Selecting a crystal by minimum direct gap among crystals of space group Pm

Which of 13 crystals of space group Pm has a minimum direct gap of 0.62 eV, within 0.06 eV? The minimum direct gap is calculated with PBE in GPAW 26.7.0, one candidate at a time.

From earlier calculations, the mean nearest-neighbour distance is known for every candidate:

| candidate | mean nearest-neighbour distance (Å) |
|---|---|
| HfSi7C8 | 1.91 |
| MgZn3O4 | 1.99 |
| MgZn3Se2S2 | 2.41 |
| KLaAl2As2 | 2.78 |
| Si5Ge6Sn | 2.44 |
| Al2Ga2AsP3 | 2.40 |
| GeSnTe2 | 2.90 |
| MgCd5Te3S3 | 2.62 |
| MgZn2CdTe4 | 2.72 |
| Cd3HgSe2S2 | 2.60 |
| Al4Sb2AsP | 2.49 |
| CsLaAl2As2 | 2.84 |
| Y2SiGeO7 | 1.79 |

The choice is guided by earlier results for crystals of space group Pm: those with a larger mean nearest-neighbour distance mostly have a smaller minimum direct gap.

First, HfSi7C8 is calculated, giving 1.81 eV.

Al2Ga2AsP3 follows, as its mean nearest-neighbour distance of 2.40 Å is larger and the last result was too high. The result is 1.38 eV.

Too high. Next comes MgCd5Te3S3, whose mean nearest-neighbour distance is larger at 2.62 Å, and it gives 0.64 eV.

This matches the target of 0.62 eV within the tolerance, and after three runs the crystal sought has been found.